Using VASP 6.6.1 with PBEsol, I went through 10 crystals that contain cobalt one at a time to find one with a mean nearest-neighbour distance of 2.3320 Å, within 0.0080 Å.

The candidates, with their mean atomic mass, which is known already:

| candidate | structure | mean atomic mass (u) |
|---|---|---|
| MnCo | WC type | 56.9 |
| AlGaFe2Co4 | P4/nmm | 55.5 |
| Co3RuSi8 | Pm-3m | 41.9 |
| CoRuSi | Pm | 62.7 |
| Fe3Co | Pmma | 56.6 |
| CdCoTe2 | R3m | 106.6 |
| FeCoNi2B4 | Pm | 34.4 |
| CoPtRu2Si8 | R3m | 56.7 |
| Ga4Co3Ir | Im-3m | 81.0 |
| CoRu5Si2Ge | Amm2 | 77.0 |

Among crystals that contain cobalt, a higher mean atomic mass has mostly gone with a larger mean nearest-neighbour distance in earlier results, so the search uses that as a guide. Candidate 1 is FeCoNi2B4, with a mean nearest-neighbour distance of 1.9430 Å. That's too low, so next is a crystal with a higher mean atomic mass: Ga4Co3Ir, at 81.0 u. It gives 2.5109 Å. A straight line through the last two results puts the target at a mean atomic mass of about 66.3 u. Among the remaining candidates, CoRuSi comes nearest, at 62.7 u. It gives 2.3395 Å. This result fits, so this crystal is the answer and the search ends.